Here I looked for the strain along [100] under uniaxial stress that gives W3MoS8 (Imm2) a volume per atom of 16.468 Å³, allowing a deviation of 0.020 Å³. All runs used LDA in SIESTA 5.4.2. One thing to be aware of is that the setting cannot be varied freely. Runs are possible at -4.5, -3, -1.5 and 0 % and at no other values.

The first run, at 0 %, gives 16.965 Å³. The current result is too high, and stretching a crystal usually gives it more volume. Putting those two together, the next setting to try was -3 %. It gave 16.640 Å³. The last two points, joined by a straight line, hit the target at about -4.6 %. The nearest setting to that is -4.5 %, which comes out at 16.471 Å³. Since this is within the tolerance, the search is finished, with three runs in total.